This search looks for the share of Ga replaced by Al that brings the density of ZnGa4CdO8 (F-43m) to 6.313 g/cm³, to within 0.070 g/cm³, using PBEsol calculations in Quantum ESPRESSO. Only the settings 0, 25, 50, 75 and 100 % are supported for runs.

Starting at 25 %, the run returns 6.002 g/cm³. This is too low, and one run does not show which way to go. A second run at 75 % gives 5.277 g/cm³. Drawing a straight line through the last two results puts the target near 4 %. The next run uses 0 % and gives 6.338 g/cm³. With this result inside the tolerance, the workflow finishes after three runs.